## Selection of a crystal with a target surface energy from films that contain gallium

Among 10 films that contain gallium, a crystal is sought whose surface energy equals 1.7 J/m² to within 0.1 J/m². Candidates are calculated one after the other with r2SCAN in the unnamed plane-wave code.

Earlier calculations provide the mean nearest-neighbour distance for each candidate, as given in the following table.

\begin{tabular}{lrrr}
\hline
candidate & crystal structure & film & mean nearest-neighbour distance (Å) \\
\hline
Sc3GaIn2N6(100) & C2/m & 14.5 Å & 2.14 \\
GaBi(110) & zinc blende & 13.4 Å & 2.74 \\
AlGaSbP(11-20) & R3m & 4.2 Å & 2.38 \\
Ti2GaC(11-20) & P6\_3/mmc & 6.1 Å & 2.18 \\
AlGa4As5(11-20) & R3m & 4.0 Å & 2.39 \\
GaCl2(001) & Pnna & 14.2 Å & 2.31 \\
AlGa4InN6(010) & Cm & 4.9 Å & 1.87 \\
YGaIn2N4(010) & Cm & 5.4 Å & 2.01 \\
Al3GaIn2As6(100) & C2/m & 20.4 Å & 2.62 \\
Sc2GaN3(100) & Cmc2\_1 & 5.4 Å & 2.00 \\
\hline
\end{tabular}

Among films that contain gallium, a larger mean nearest-neighbour distance has mostly gone with a lower surface energy in earlier results, and the search makes use of this.

The search begins with YGaIn2N4(010), which gives 1.4 J/m². As the value falls short of the target, the next candidate is chosen with a smaller mean nearest-neighbour distance. This is AlGa4InN6(010) (1.87 Å), which yields 1.9 J/m². A straight line through the last two results puts the target at a mean nearest-neighbour distance of about 1.93 Å. Of those left, Sc2GaN3(100) comes nearest (2.00 Å), and it gives 1.7 J/m². This candidate meets the target of 1.7 J/m²: Sc2GaN3(100) gives 1.7 J/m². The search required three runs.